**Biaxial strain in the (001) plane and the density of KNaTa2O6 (Amm2)**

The aim was to find the biaxial strain in the (001) plane that brings the density of KNaTa2O6 (Amm2) to 6.459 g/cm³, within 0.020 g/cm³. I calculated it with MACE-MPA-0 in MACE 0.3.16. Calculations are possible at 0, +1.5, +3 and +4.5 % only, and at no other setting.

My first run was at +1.5 %, and the result is 6.584 g/cm³. The current value is too high. From physics, stretching a crystal usually lowers its density. The next setting is therefore +4.5 %, and there the value is 6.301 g/cm³. The linear estimate from the last two runs is about +2.8 %. I used +3 %, the nearest setting available, and it gives 6.460 g/cm³. The result meets the target of 6.459 g/cm³ within the tolerance, so the search ends after three runs.